# Picking a crystal with a set maximum zone-centre phonon frequency without LO shift from crystals of four elements

Among 9 crystals of four elements, which one reaches a maximum zone-centre phonon frequency without LO shift of 159.92 cm⁻¹, within 10.00 cm⁻¹? Candidates are calculated one by one with PET-MAD-S 1.6 in UPET.

Here is the bulk modulus for each candidate, taken from earlier calculations:

| candidate | structure | bulk modulus (GPa) |
|---|---|---|
| TaWSi2Ge2 | P4mm | 167 |
| MgCd3Se2S2 | Cm | 54 |
| NbSi3Ge2C2 | P3m1 | 119 |
| Mg2MoN2F | P-6m2 | 165 |
| Nb6AlSiC4 | P-6m2 | 202 |
| Ca4NbAsS8 | C2/m | 57 |
| Pb6Te3Se2S | C2/m | 44 |
| Hf2TaCN2 | Pm | 237 |
| AlGaInP3 | I4mm | 81 |

Earlier results for crystals of four elements show that those with a higher bulk modulus mostly have a higher maximum zone-centre phonon frequency without LO shift, which helps guide the choice.

1. The first candidate is AlGaInP3, and its maximum zone-centre phonon frequency without LO shift comes out as 387.17 cm⁻¹.
2. That is too high, so a crystal with a lower bulk modulus comes next: MgCd3Se2S2, whose bulk modulus is 54 GPa. It gives 337.83 cm⁻¹.
3. Too high. Moving to a lower bulk modulus, the next candidate is Pb6Te3Se2S at 44 GPa, giving 162.57 cm⁻¹.

It falls within the tolerance, so the crystal has been found.